Search among crystals that contain strontium for a given formation energy

A crystal with a formation energy of -0.829 eV/atom (tolerance 0.100 eV/atom) is sought among 13 crystals that contain strontium. Each candidate is calculated in turn, using MACE-MPA-0 in MACE.

Earlier calculations give the volume per atom of all candidates. They are collected in the following table.

| candidate | structure | volume per atom (Å³) |
|---|---|---|
| Sr2MgPd2 | C2/c | 26.4 |
| Sr2ScRuO6 | Fm-3m | 13.2 |
| SrHfO3 | Pnma | 13.9 |
| SrRhPbO4 | I4mm | 14.4 |
| Sr3Hf2SnO9 | P-3m1 | 14.0 |
| SrLa4PbO8 | Amm2 | 17.9 |
| BaSrInBiSe6 | F-43m | 32.2 |
| SrVS3 | P6_3/mmc | 21.0 |
| Sr3PN | Pm-3m | 26.2 |
| Sr2ScRuO6 | R-3 | 13.1 |
| SrSnPb | P6_3/mmc | 34.6 |
| Sr2TiNbO6 | I4/m | 12.9 |
| Sr3SnSe | P3m1 | 39.7 |

Earlier results for crystals that contain strontium show that those with a larger volume per atom mostly have a higher formation energy. This trend, which holds for crystals that contain strontium, was used to guide the choice.

Starting with Sr2ScRuO6 (R-3), a formation energy of -2.622 eV/atom is obtained. This is too low, so a crystal with a larger volume per atom is taken next: Sr2MgPd2, with 26.4 Å³. It gives -0.600 eV/atom. Linear estimate: volume per atom about 24.9 Å³. The closest remaining candidate is Sr3PN, at 26.2 Å³. Result: -0.795 eV/atom. With this result the search ends, since this crystal is the one being looked for.